The target is a linear thermal expansion coefficient at 300 K of 10.69 ×10⁻⁶/K, within 0.50 ×10⁻⁶/K, among 13 crystals of space group P4/mmm. Calculations with PET-OMAD-S in UPET were done for one candidate at a time.

The following table shows the shear modulus of each candidate, which was obtained in earlier calculations.

| candidate | shear modulus (GPa) |
|---|---|
| NbRh | 75.5 |
| PdRh | 102.7 |
| ZrHf3N4 | 151.8 |
| PtIr | 143.4 |
| LuBi2BrO4 | 46.2 |
| Ti2CuRu | 65.3 |
| Mg4SiSn | 29.1 |
| Ti2AlRu | 50.3 |
| YScSb2 | 35.0 |
| ScZrN2 | 168.0 |
| BaSrF4 | 26.8 |
| HfTa3C4 | 161.8 |
| SrCuO2 | 65.6 |

For crystals of space group P4/mmm, earlier results suggest that a higher shear modulus usually goes with a smaller linear thermal expansion coefficient at 300 K. This trend helped to decide which candidate to try next. First, HfTa3C4 was calculated, and the result is 5.36 ×10⁻⁶/K. Since the result is too low, I moved to PdRh, whose shear modulus is lower at 102.7 GPa, and this gives 10.61 ×10⁻⁶/K. This lies close enough to the target of 10.69 ×10⁻⁶/K, so the search ended with this crystal after two runs.